Target: a surface energy of 1.232 J/m², within 0.050 J/m², among 12 films that contain gallium. Candidates are calculated one at a time with r2SCAN in the unnamed code.

For each candidate, the mean nearest-neighbour distance is already available from earlier calculations. Values are listed below.

| candidate | crystal structure | film | mean nearest-neighbour distance (Å) |
|---|---|---|---|
| ScGaN2(10-10) | R-3m | 3.6 Å | 1.96 |
| Y2GaInN4(11-20) | R-3m | 5.0 Å | 2.12 |
| Ga3Pt2(0001) | P-3m1 | 5.3 Å | 2.58 |
| Ga3As2P(100) | I-4m2 | 4.0 Å | 2.34 |
| Ga6Sb2AsP3(100) | C2 | 6.1 Å | 2.40 |
| YGaIn2N4(010) | Cm | 7.1 Å | 2.01 |
| GaAlAs2(11-20) | P3m1 | 16.0 Å | 2.44 |
| GaInSb2(11-20) | P3m1 | 4.5 Å | 2.65 |
| Ga2BSbAs2(11-20) | P3m1 | 9.7 Å | 2.27 |
| CaGaPt(010) | Pnma | 4.4 Å | 2.57 |
| AlGaAsP(010) | Cm | 11.8 Å | 2.37 |
| Ga5As3P2(11-20) | R3m | 5.9 Å | 2.39 |

Guide for the choice: in earlier results on films that contain gallium, those with a larger mean nearest-neighbour distance mostly had a lower surface energy.

Starting with Ga2BSbAs2(11-20), the calculation gives 0.735 J/m². The value is too low. YGaIn2N4(010), with a smaller mean nearest-neighbour distance of 2.01 Å, comes next and gives 1.256 J/m². This crystal matches the target of 1.232 J/m². The search ends after two runs.